# Identifying a crystal with a target volume per atom among crystals that contain bromine

Which of 9 crystals that contain bromine has a volume per atom of 46.57 Å³, within 1.00 Å³? We calculated the volume per atom with PET-OMat-S in UPET 0.3.1, one candidate at a time.

Below, each candidate is listed together with its known mean atomic mass.

| candidate | structure | mean atomic mass (u) |
|---|---|---|
| K2PtI3Br | Amm2 | 104.8 |
| Li2BrCl | R-3m | 32.3 |
| KNaBr3 | R-3c | 60.4 |
| Rb2CuBr2Cl2 | Cmce | 66.5 |
| Li4BrCl3 | R-3m | 26.8 |
| Ba4GeBr4 | P-43m | 104.6 |
| Rb3SbBr6 | Fm-3m | 85.8 |
| Ti2PBr | P-6m2 | 51.7 |
| Li6IBrCl4 | Cmmm | 32.5 |

Among crystals that contain bromine, a higher mean atomic mass has mostly been found together with a larger volume per atom in earlier results, and the selection of candidates was guided accordingly.

The search started with Li4BrCl3, whose volume per atom comes out as 17.98 Å³. As the result falls short of the target, we turned to a crystal with a higher mean atomic mass, namely Ba4GeBr4 (104.6 u), which yields 48.66 Å³. To lower the result, we selected a crystal with a lower mean atomic mass: Rb3SbBr6, at 85.8 u. Its calculation yields 44.68 Å³. The search concluded without a match. On the basis of the results obtained and the rule that guided the selection, the desired crystal should have a mean atomic mass between 85.8 u and 104.6 u, but none of the untried candidates falls within this interval. The closest result was that of Rb3SbBr6, at 44.68 Å³.